# The strain along [001] under uniaxial stress needed for a given Fermi velocity of Al2NiRu (P4/mmm)

The aim is a Fermi velocity of 5.587 ×10⁵ m/s for Al2NiRu (P4/mmm), within 0.009 ×10⁵ m/s, by changing the strain along [001] under uniaxial stress. Each setting was calculated with r2SCAN, using the unnamed code. Since the calculations can only be done at -0.8, 0, +0.8 and +1.6 %, the question really comes down to which of these settings gets closest.

A first run at +1.6 % gives 5.399 ×10⁵ m/s. Starting at an extreme setting has a useful consequence here: the value was too low, so every remaining candidate lies on the same side. The next run used +0.8 % and returned 5.446 ×10⁵ m/s. Moving in the same direction was correct but did not go far enough. At 0 %, further along, the value is 5.508 ×10⁵ m/s. Drawing a straight line through the last two results puts the target at roughly -1.02 %. The closest setting I could use is -0.8 %, and it gives 5.584 ×10⁵ m/s. That is close enough to 5.587 ×10⁵ m/s, so no further runs were needed.